We look for the biaxial strain in the (001) plane that brings the strain normal to the plane of Al5Cu3Pt2 (P4/mmm) to −1.8 % within 0.2 %, calculating with PBE in the unnamed code. The possible settings for a run are limited to -1.5, -0.75, +0.75 and +1.5 %, so the answer has to be found among these values.

A first calculation at −0.75 % returns 0.8 %. The present result is too high, and a crystal that is stretched in a plane usually gets thinner across it. This points to +1.5 % as the next setting. There the value comes out at −1.9 %. With this the target of −1.8 % is met within the tolerance, and the search is complete.